### Crystals of four elements: identification of a crystal with a target effective hole mass

Among 15 crystals of four elements, one with an effective hole mass of 0.530 mₑ (tolerance 0.100 mₑ) is sought. Each candidate is calculated in turn at the revTPSS level in VASP 6.6.1. All calculations used geometries relaxed beforehand with r2SCAN.

Values of band gap for each candidate, from earlier calculations, are listed below.

```
candidate    structure  band gap (eV)
Zn3Cd5Se4S4         Cm            0.9
Zn4SiSnO8        F-43m            1.4
NaLaSi2O6       P4/mmm            3.4
Cd4Pb2Se3S3       P3m1            1.4
CaZr2PbO6        I-42m            3.4
ZnPb2Te2Se        P3m1            0.6
Ba3SrNb2O9    P6_3/mmc            3.6
CsSnI2Cl        P4/mmm            0.4
Ga4In4AsP7          Pm            1.0
ScAlIn2N4         C2/m            1.5
Sr3HfSnO7         I4mm            3.2
Si2GeSnO8           P3            3.7
Ba3CaNb2O9    P6_3/mmc            3.3
ZnCuSn4O10        Amm2            0.5
Zn2SiSnN4           Pc            1.5
```

Earlier results show that effective hole masses of crystals of four elements mostly rise with their band gaps. The choice of candidates follows this.

The search starts with Zn4SiSnO8, which gives 2.310 mₑ.

The result exceeds the target. The next candidate has a smaller band gap: CsSnI2Cl (0.4 eV), which gives 0.054 mₑ.

From a straight line through the two most recent results, the target lies at a band gap of about 0.6 eV. The next run is therefore ZnPb2Te2Se (band gap 0.6 eV), giving 0.574 mₑ.

This is the required crystal. The search is complete after three runs.